The question: at which pressure does the density of SrBi (Cmcm) reach 7.200 g/cm³, within 0.050 g/cm³? Calculations with PBEsol in VASP answer it. Only the settings 0, 1.5, 3 and 6 GPa are open to us.

At 0 GPa, the first run yields 6.883 g/cm³. At this point the value is too low. A known fact helps here: pressure raises the density. It points the search toward 3 GPa. The value for 3 GPa is 7.456 g/cm³. Draw a straight line through the last two results. It meets the target near 1.7 GPa. We run the nearest setting, 1.5 GPa, and get 7.184 g/cm³. The result is close enough to 7.200 g/cm³. The search is complete after three runs.